I search 9 films that contain beryllium for an ionisation energy of 6.3 eV, within 0.1 eV. Each candidate gets its own PBEsol calculation in VASP 6.6.1. The band gap of each candidate is known from earlier calculations and appears in the table below.

\begin{tabular}{lrrr}
\hline
candidate & crystal structure & film & band gap (eV) \\
\hline
LiBeAs(100) & P4/nmm & 7.5 Å & 1.24 \\
BeSnP2(110) & I-42d & 5.7 Å & 0.16 \\
BeO(001) & P4\_2/mnm & 9.4 Å & 5.44 \\
BeF2(10-11) & P6\_222 & 6.6 Å & 6.74 \\
BeTe(110) & zinc blende & 7.9 Å & 1.72 \\
Be4CdSe5(100) & I-4m2 & 5.6 Å & 0.77 \\
Be3Te2Se(110) & – & 12 Å, Se at the surface & 1.56 \\
BeGeAsP(11-20) & R3m & 7.5 Å & 0.26 \\
BeInN(001) & Cmce & 5.0 Å & 0.85 \\
\hline
\end{tabular}

Earlier results for films that contain beryllium show that those with a larger band gap mostly have a higher ionisation energy, and I use that to guide the choice.

Be3Te2Se(110) goes first, at 5.2 eV. The result falls short, so a crystal with a larger band gap comes next. For BeTe(110) (1.72 eV) I get 5.3 eV. That is too low, so I take a crystal with a larger band gap next: BeO(001), whose band gap is 5.44 eV. It gives 7.0 eV. The search stops here. Going by the results and the rule that guides the search, the crystal we want has a band gap from 1.72 eV to 5.44 eV. No remaining candidate falls there, and the nearest value I find is 7.0 eV, for BeO(001).